Among crystals of space group P-4m2, one with the right effective hole mass

The search covers 8 crystals of space group P-4m2, looking for one with an effective hole mass of 0.66 mₑ, within 0.01 mₑ. Each candidate is calculated separately with PBE+D3 in CP2K 2026.2.

The table shows the minimum direct gap for every candidate, taken from earlier calculations.

| candidate | minimum direct gap (eV) |
|---|---|
| Ga2AsP | 0.8 |
| Zn4Te3Se | 1.0 |
| AlGa2InP4 | 1.4 |
| CdHgI4 | 1.5 |
| Al2SbP | 0.6 |
| GaAlSb2 | 0.5 |
| CdZnS2 | 1.4 |
| Mg4Te3Se | 2.1 |

Earlier results for crystals of space group P-4m2 show that those with a larger minimum direct gap mostly have a larger effective hole mass. This guides the choice of the next candidate. First up is Zn4Te3Se, which gives 0.19 mₑ. The value is below the target, so the next choice is CdHgI4, with a larger minimum direct gap of 1.5 eV, and it gives 0.66 mₑ. This is the crystal the search was looking for, found after two runs.